Using Quantum ESPRESSO at the PBEsol level, I search for the strain along [010] under uniaxial stress that brings the minimum direct gap of Al3As2P (Imm2) to 1.432 eV, with a tolerance of 0.005 eV. Only the settings -2, -1, 0, +1 and +2 % could be computed, so the answer has to be chosen from among them.

I begin at 0 %, where I find 1.460 eV. Since the result is too high and one run does not indicate the direction, I add a run at −1 %, which gives 1.480 eV.

A linear estimate from the last two points gives about +1.4 %. I therefore run at +1 %, the nearest available setting, and get 1.430 eV. This is close enough to 1.432 eV to meet the tolerance, and I stopped there.